Crystals that contain calcium screened by band gap

Which of 12 crystals that contain calcium has a band gap of 3.081 eV, within 0.200 eV? We calculate the band gap with mTASK in VASP 6.6.1, one candidate at a time. The structures were not relaxed with the method used for these calculations. They come from an earlier relaxation with r2SCAN.

We already have the mean atomic mass for each crystal, as follows.

| candidate | structure | mean atomic mass (u) |
|---|---|---|
| Ca3SiO | Imma | 32.9 |
| CaMg2BiN | P4/mmm | 62.3 |
| CaMoO4 | I4_1/a | 33.3 |
| CaF2 | fluorite | 26.0 |
| SrCaSn2O6 | P4/mmm | 46.1 |
| SrCaRu2O6 | P4/mmm | 42.6 |
| Ca5SeS4 | C2/m | 40.8 |
| SrCaZr2O6 | P4/mmm | 40.6 |
| Ca2HgC3N6 | C2/m | 33.4 |
| Ca2CdSe2F2 | P-4m2 | 55.5 |
| CaGe2 | rutile | 61.8 |
| CaMgSn2O6 | R3 | 39.8 |

Among crystals that contain calcium, a higher mean atomic mass has mostly gone with a smaller band gap in earlier results. This guides which candidate to try next.

Ca5SeS4 is the first candidate. Its result is 4.080 eV. Because the last result is too high, the next choice is SrCaSn2O6, a crystal with a higher mean atomic mass (46.1 u). It gives 3.086 eV. That is within the tolerance, so the search ends with this crystal.